Among 12 crystals that contain silicon, we look for one whose formation energy comes to -0.30 eV/atom, allowing 0.05 eV/atom either way. We calculate the formation energy with PBEsol in the unnamed plane-wave code, one crystal at a time.

Earlier calculations give us the volume per atom of every candidate. These values are collected in the following table.

| candidate | volume per atom (Å³) |
|---|---|
| BeAl2SiAs4 (I-42m) | 20.79 |
| Ta2SiC (Pmm2) | 14.18 |
| Si7C (R3m) | 17.52 |
| Si3GeSn4O16 (Immm) | 10.13 |
| Co3PdSi3Ge (R3) | 11.70 |
| TaW3Si4Ge4 (Cm) | 14.36 |
| ZrTaCo4Si4 (Cmmm) | 12.75 |
| Co2Ni2SiGe (P-6m2) | 10.85 |
| TiSi (NiAs type) | 14.59 |
| Zn2Si (antifluorite) | 16.39 |
| Si5GeN8 (Pm) | 10.77 |
| Zr4SiGe7 (Cm) | 17.56 |

Earlier results for crystals that contain silicon show that those with a larger volume per atom mostly have a higher formation energy as well. We can use this to guide our choice among the candidates. To begin, we calculate Si3GeSn4O16 and obtain a formation energy of -2.02 eV/atom. Too low. So the next pick has a larger volume per atom. BeAl2SiAs4, with 20.79 Å³, gives -0.30 eV/atom. This matches the target of -0.30 eV/atom, so this crystal is the one we were looking for. The search took two runs.